### Finding the pressure at which TiCoSb (half-Heusler) reaches a target volume per atom

Calculations with PBEsol in GPAW are used to find the pressure at which the volume per atom of TiCoSb (half-Heusler) equals 16.081 Å³ to within 0.040 Å³. Within this work, runs are possible at 0, 2, 4 and 8 GPa and at no other settings.

At 0 GPa, the first run yields 16.389 Å³. It is known that pressure lowers the volume per atom. With the present value too high, the next run therefore uses 2 GPa, which yields 16.190 Å³. Linear estimation from the last two runs gives about 3.1 GPa. Of the available settings, 4 GPa lies nearest, and it yields 16.003 Å³. The search ends without a match. Between 2 GPa and 4 GPa, which are neighbours among the available settings, the result passes the target of 16.081 Å³, yet both values stay outside the tolerance. Of the two, 4 GPa comes closest, at 16.003 Å³, and linear interpolation places the target near 3.2 GPa.